The aim is to identify which of 9 crystals with the zinc-blende structure has a minimum direct gap of 3.322 eV within 0.080 eV. Candidates are calculated one after another with PBEsol in FLEUR MaX-R8.1. These calculations were performed on structures that had already been relaxed at the LDA level.

The following table gives the known mean atomic mass of every candidate.

| candidate | mean atomic mass (u) |
|---|---|
| BSb | 66.28 |
| AlAs | 50.95 |
| SnC | 65.36 |
| ZnSe | 72.18 |
| SiGe | 50.36 |
| BP | 20.89 |
| BAs | 42.87 |
| BN | 12.41 |
| ZnS | 48.72 |

In earlier results for crystals with the zinc-blende structure, the minimum direct gap is mostly smaller when the mean atomic mass is higher. The selection of candidates is based on this.

1. The calculation of AlAs is carried out first and gives 2.030 eV.
2. A lower mean atomic mass is sought in the next candidate because the last result lies below the target. This leads to BAs, with 42.87 u, which gives 3.269 eV.

The target is thereby met within the tolerance, and this crystal is taken as the one looked for.